### Matching a desired substitution energy within copper-doped crystals

This study searches 15 copper-doped crystals for a substitution energy of 1.909 eV within 0.300 eV. Each candidate is evaluated in turn with r2SCAN as implemented in the unnamed code. Previously computed values of the distance to the site's neighbours are collected for all candidates in the following table.

<table>
<tr><th>candidate</th><th>crystal structure</th><th>defect</th><th>mean distance to neighbours (Å)</th></tr>
<tr><td>AuSn</td><td>NiAs type</td><td>Cu-doped, cell of 32 atoms</td><td>2.76</td></tr>
<tr><td>FeIr4</td><td>I4/m</td><td>Cu-doped, cell of 30 atoms</td><td>2.70</td></tr>
<tr><td>Li4TiNb3</td><td>R-3m</td><td>Cu-doped, −1% biaxial strain in the (111) plane, cell of 32 atoms</td><td>2.70</td></tr>
<tr><td>CoSi</td><td>CsCl type</td><td>Cu-doped, cell of 32 atoms</td><td>2.42</td></tr>
<tr><td>Al4RhRu3</td><td>Im-3m</td><td>Cu-doped, cell of 32 atoms</td><td>2.61</td></tr>
<tr><td>Zn2CdSb2P4</td><td>P-42m</td><td>Cu-doped, cell of 36 atoms</td><td>2.55</td></tr>
<tr><td>CdSe</td><td>wurtzite</td><td>Cu-doped, cell of 36 atoms</td><td>2.44</td></tr>
<tr><td>MgZn5Te3S3</td><td>Pm</td><td>Cu-doped, cell of 24 atoms</td><td>2.48</td></tr>
<tr><td>Nb3Au2</td><td>I4/mmm</td><td>Cu-doped, cell of 25 atoms</td><td>2.99</td></tr>
<tr><td>AlPt</td><td>P2_13</td><td>Cu-doped, cell of 32 atoms</td><td>2.63</td></tr>
<tr><td>HfSiO4</td><td>I4_1/amd</td><td>Cu-doped, cell of 48 atoms</td><td>2.23</td></tr>
<tr><td>LaAlO3</td><td>R-3c</td><td>Cu-doped, cell of 70 atoms</td><td>1.96</td></tr>
<tr><td>MgHgS2</td><td>Cm</td><td>Cu-doped, cell of 32 atoms</td><td>2.31</td></tr>
<tr><td>HgTe</td><td>zinc blende</td><td>Cu-doped, cell of 32 atoms</td><td>2.58</td></tr>
<tr><td>MgS</td><td>P6_3mc</td><td>Cu-doped, cell of 32 atoms</td><td>2.35</td></tr>
</table>

For copper-doped crystals, earlier data suggest that the substitution energy is mostly lower where the distance to the site's neighbours is larger, which is used to direct the search. The initial calculation, for Cu-doped LaAlO3, returns a substitution energy of 7.330 eV. With the value too high, a larger distance to the site's neighbours is sought, and Cu-doped MgHgS2 (2.31 Å) is selected. It returns 3.349 eV. From a linear estimate through the last two points, the target should lie at a distance to the site's neighbours of approximately 2.44 Å. We therefore calculate Cu-doped CdSe (2.44 Å), the nearest remaining candidate, obtaining 1.826 eV. The target is reproduced within the tolerance, and this crystal is accordingly selected.